For Sc2Al2InN5 (C2/m), the biaxial strain in the (010) plane is sought at which the mean nearest-neighbour distance equals 2.0988 Å to within 0.0010 Å. The calculations use PET-OMat-S in UPET. Only the settings -1, -0.5, 0, +0.5 and +1 % are available for runs.

The search begins at 0 %, with a result of 2.1070 Å. The value obtained is too high. Physically, stretching a crystal usually moves its atoms apart. The search accordingly proceeds to -0.5 %, with a result of 2.0994 Å. This agrees with the target of 2.0988 Å within the tolerance. The search stops.